## Matching a wanted ionisation energy within sheets that contain arsenic

We search 10 sheets that contain arsenic for an ionisation energy of 5.935 eV, within 0.050 eV. Each candidate is calculated in turn with r2SCAN in GPAW 26.7.0.

For each candidate, the mean nearest-neighbour distance is known from earlier work. The table collects these results.

```
candidate  mean nearest-neighbour distance (Å)
SbAsI6                                   2.907
BiAsTe2Se                                2.836
GeAs                                     2.446
BAs                                      1.946
Cr2AsPS8                                 2.161
Ga3As2N                                  2.028
AsI3                                     2.879
AsTeCl                                   2.740
SiAs                                     2.360
GaAs                                     2.337
```

The choice follows a trend seen in earlier results for sheets that contain arsenic. Those with a larger mean nearest-neighbour distance mostly have a higher ionisation energy.

We start with GaAs. The calculated ionisation energy is 5.404 eV. This lies below the target. We therefore try AsTeCl, whose mean nearest-neighbour distance is larger, at 2.740 Å. Its result is 6.072 eV. This lies above the target. We therefore try GeAs, whose mean nearest-neighbour distance is smaller, at 2.446 Å. Its result is 5.536 eV. No crystal was found. The window for the mean nearest-neighbour distance was 2.446 Å to 2.740 Å. This window follows from the data and from the rule behind the search. None of the untried candidates falls inside it. The closest result was 6.072 eV, for AsTeCl.